# Finding the biaxial strain in the (010) plane that gives Ge2Sn2Te3S (Cm) a chosen volume per atom

For Ge2Sn2Te3S (Cm), we look for the biaxial strain in the (010) plane at which the volume per atom comes to 28.7 Å³, within 0.1 Å³. Each run is a calculation with PET-MAD-S 1.6 in UPET 0.3.1. Calculations are available only at the following settings: -2, -1, 0, +1 and +2 %.

At +2 %, the first calculation gives 29.5 Å³. The value so far is too high. Since stretching a crystal usually gives it more volume, the next setting should lie on the side this indicates, so we try +1 %. It gives 29.0 Å³. A linear estimate from the last two runs puts the target at about +0.4 %. The nearest setting we can use is 0 %, and it gives 28.6 Å³. The result lies within the tolerance, so no further runs are needed.